# Which biaxial strain in the (001) plane gives Ga2SbAs (P-4m2) the desired mean nearest-neighbour distance

Target: a mean nearest-neighbour distance of 2.5165 Å for Ga2SbAs (P-4m2), within 0.0030 Å. Setting: biaxial strain in the (001) plane. Method: r2SCAN in the unnamed plane-wave code. Calculations are available only at -2.4, -1.2, 0, +1.2 and +2.4 %.

Run one uses +2.4 % and gives 2.5541 Å. So far the value is too high. The next setting is 0 %, chosen because stretching a crystal usually moves its atoms apart. It gives 2.5286 Å.

A linear estimate from the last two runs gives about -1.1 %. We run at -1.2 %, the closest setting, and obtain 2.5160 Å. This value is close enough to 2.5165 Å. The search is complete after three runs.